At what biaxial strain in the (001) plane does the strain normal to the plane of FeNi3 (Cu3Au type) reach 2.058 % within 0.300 %? Runs with CHGNet 0.3.0 in the chgnet package settle this. Calculations are available only at -2, -1, +1 and +2 %, so the answer must be chosen from these settings.

Starting at -2 % gives 2.820 %.

The value so far is too high. Since a crystal that is stretched in a plane usually gets thinner across it, the next run uses -1 %, which gives 1.488 %. No available setting meets the target. The results for -2 % and -1 %, which are neighbouring settings, bracket 2.058 %, but neither lies within the tolerance. The closer is -1 %, with 1.488 %, and a straight line between the two results reaches 2.058 % at about -1.4 %.